We want the biaxial strain in the (001) plane at which RbBr (CsCl type) has a volume per atom of 30.73 Å³, give or take 0.09 Å³. The runs below use LDA in ABINIT. The settings available are -2, -1, 0, +1 and +2 %. No other values can be run.

Starting at −2 %, the run gives 30.32 Å³. The value so far is too low. Since stretching a crystal usually gives it more volume, the next setting to try is 0 %, and that gives 31.22 Å³.

A linear estimate from the last two runs says about −1.1 %. So the next run is at −1 %, the nearest available, giving 30.76 Å³. That is within the tolerance, so the search stops here.